# Finding the biaxial strain in the (001) plane that gives TaNbAl4Ni2 (Cm) the wanted density

For TaNbAl4Ni2 (Cm), we search for the biaxial strain in the (001) plane that gives a density of 7.153 g/cm³, within 0.005 g/cm³. Each run uses PBEsol in VASP 6.6.1. Only 0, +0.75, +1.5 and +2.25 % are available as settings for the runs.

Our first run uses 0 % and returns 7.189 g/cm³.
The current value is too high. Physics tells us that stretching a crystal usually lowers its density. On that basis we pick +1.5 % next and get 7.122 g/cm³.
From the last two runs, a linear estimate gives about +0.81 %. The nearest setting we can use is +0.75 %, and it gives 7.152 g/cm³.
The result falls within the tolerance, and we stop after three runs.